At which biaxial strain in the (001) plane does the mean nearest-neighbour distance of MgCu2SiS4 (I-42m) come to 2.223 Å, within 0.001 Å? This was determined from LDA calculations in SIESTA 5.4.2. Apart from 0, +0.75, +1.5 and +2.25 %, no settings are accessible to the runs.

The initial run was done at 0 % and yields 2.214 Å. The value so far is too low. Since stretching a crystal usually moves its atoms apart, the next run uses +1.5 %, which gives 2.220 Å. From a straight line through the two most recent results, the target should be met near +2.25 %. The run was made at +2.25 %, the nearest possible setting, giving 2.223 Å. This falls within the tolerance, so the search is complete after three runs.